# In search of the right shear strain between [010] and [100]: the mean nearest-neighbour distance of ZrO2 (Pca2_1)

Calculations with HSE06, performed in VASP, are used to locate the shear strain between [010] and [100] at which ZrO2 (Pca2_1) has a mean nearest-neighbour distance of 2.058 Å, within 0.001 Å. Calculations are available only at the following settings: 0, +1.5, +3 and +4.5 %.

At 0 %, the starting point, the calculation returns 2.066 Å. Since the first run already used an extreme setting and its result came out too high, there was no choice about the direction of the next step. That step was +1.5 %, with a result of 2.065 Å.

Since the value is approaching the target but has not reached it, the following run is at +3 %. It returns 2.061 Å. The two latest results, joined by a straight line, suggest about +4.1 %. At +4.5 %, the closest available value, the calculation gives 2.058 Å. The result falls within the tolerance, which concludes the search.